# Exercise: finding a target basal-plane Drude plasma energy among crystals that contain tellurium

We search 11 crystals that contain tellurium for a basal-plane Drude plasma energy of 3.61 eV, with a tolerance of 0.20 eV, calculating one candidate at a time with PBEsol in VASP. From previous calculations we already know the Fermi velocity of each candidate. These values are collected in the following table.

```
candidate  structure  mean Fermi velocity (×10⁵ m/s)
NbTe2      CdI2 type                           4.560
PtTe         WC type                           5.218
AsTe2      CdI2 type                           9.935
GaAgTe2         R-3m                           7.270
GaHgTe2         R-3m                          10.370
PtTe2      CdI2 type                           5.823
YTe          WC type                           2.726
GaInTe2         R-3m                           9.371
Sc2GeTe         R-3m                           5.876
VAgTe2          R-3m                           1.683
IrTe2      CdI2 type                           5.972
```

To guide the choice, we rely on earlier results for crystals that contain tellurium: where the Fermi velocity is higher, the basal-plane Drude plasma energy is mostly higher as well.

The search begins with GaHgTe2, for which the result is 5.48 eV. Since the value is too high, we try GaAgTe2, whose Fermi velocity is lower at 7.270 ×10⁵ m/s. The result is 6.05 eV. Against expectation, the result for GaAgTe2 is further from the target. This shows that the Fermi velocity alone does not determine the outcome. We continue the search. To bring the value down, we pick a crystal with a lower Fermi velocity: YTe, at 2.726 ×10⁵ m/s. This gives 3.74 eV. That matches the target of 3.61 eV within the tolerance, and the search is complete after three runs.